This search looks for the biaxial strain in the (11-20) plane that brings the density of LaCrGe3 (P6_3/mmc) to 6.89 g/cm³ within 0.02 g/cm³. All runs use PET-OMat-S in UPET. The available settings are -1.5, 0, +1.5 and +3 %, and runs at settings in between are not possible.

A first run at 0 % comes out at 7.04 g/cm³. The value so far is too high. Because stretching a crystal usually lowers its density, the next run uses +1.5 %, which gives 6.89 g/cm³. With this result inside the tolerance, no further runs are needed.